The thickness of a film with (10-10) faces at which the band gap of MgTe (wurtzite) reaches 2.317 eV, within 0.020 eV, is sought. It is determined by calculations with PBEsol in GPAW. The crystal structures were relaxed beforehand with PBE. The available settings are restricted to 4, 8, 12 and 16 Å.

The initial run is carried out at 16 Å and gives 2.268 eV.

The first run was made at an extreme of the available settings, and the value obtained was too low. Only the settings on one side therefore remain, and 12 Å is taken next. It gives 2.323 eV. The tolerance is met, and no further runs are needed. In all, two runs were made.